The pressure is sought at which the band gap of Ga2CuAgSe4 (I-4) comes to 1.41 eV (tolerance 0.02 eV). Method: HSE06 in VASP. Before these calculations, the structures were relaxed using PBEsol. Runs are possible only at 0, 1.5, 3 and 6 GPa.

The run at 0 GPa comes out at 1.25 eV. Since the first run, at an end setting, already gave a value that is too low, only one side is left. Next: 1.5 GPa, giving 1.33 eV. A linear estimate puts the target at about 3.0 GPa, so 3 GPa is next and gives 1.41 eV. The result is close enough to 1.41 eV, so the search is complete after three runs.